The aim is to find the biaxial strain in the (111) plane at which the strain normal to the plane of MnAu (CsCl type) reaches −0.743 %, within 0.200 %. This is determined with PBE calculations in GPAW 26.7.0. Runs are available at -3, -1.5, +1.5 and +3 % and at no intermediate or further settings.

The run at +3 % is the first and gives −1.493 %. The result so far is too low. Since a crystal that is stretched in a plane usually gets thinner across it, the next run used −1.5 %, which gave 0.968 %.

From the last two runs, a linear estimate gives roughly +1.6 %. The next run is therefore at +1.5 %, the nearest possible setting, and gives −0.804 %. The result is within the tolerance, which ends the search. In total, three runs were needed.

The runs described above are listed in the following table in order of execution.

```
strain (%)	normal strain (%)
3	-1.493
-1.5	0.968
1.5	-0.804
```